**Choosing the pressure that gives ZrSnS4 (P2/m) a wanted lattice parameter c**

This search concerns ZrSnS4 (P2/m) and its lattice parameter c. The target is 6.376 Å, with a tolerance of 0.003 Å. The setting to vary is the pressure, and the runs use PBE+D3(BJ) in VASP. The only settings that can be computed are 0, 0.5, 1, 1.5 and 2 GPa.

At 0 GPa, the first run gives 6.406 Å. The last value was too high. It is known that pressure usually shortens the lattice parameters. We therefore try 0.5 GPa. With this setting the result is 6.392 Å. By a linear estimate, the target lies at about 1.07 GPa. We take the nearest available setting, 1 GPa. The result is 6.376 Å. The result falls inside the tolerance. The search is complete.